Finding a crystal with a chosen density among crystals that contain beryllium

We search 8 crystals that contain beryllium for one with a density of 6.051 g/cm³, allowing 0.100 g/cm³ either way. Each candidate is calculated on its own, with PBEsol in GPAW 26.7.0.

Before we start, the table shows the known mean atomic mass of every candidate.

| candidate | structure | mean atomic mass (u) |
|---|---|---|
| Be3HgS4 | P-43m | 44.48 |
| ZnBeTe2 | P-4m2 | 82.40 |
| KNaBeF4 | P6_3 | 21.01 |
| ZnBeSe2 | P3m1 | 58.08 |
| Sc2BeP2S | P-6m2 | 32.16 |
| Zn2BeSe3 | Immm | 62.78 |
| BeGeAsP | I2_12_12_1 | 46.88 |
| BePbS2 | R-3m | 70.08 |

Here is a helpful pattern from earlier results: among crystals that contain beryllium, the mean atomic mass and the density mostly rise together. So we let the mean atomic mass guide our choice.

1. For Be3HgS4, the first one we try, the density is 4.400 g/cm³.
2. That is too low, so next we try a crystal with a higher mean atomic mass: Zn2BeSe3, whose mean atomic mass is 62.78 u. It gives 6.105 g/cm³.

We have found our crystal, so the search is finished.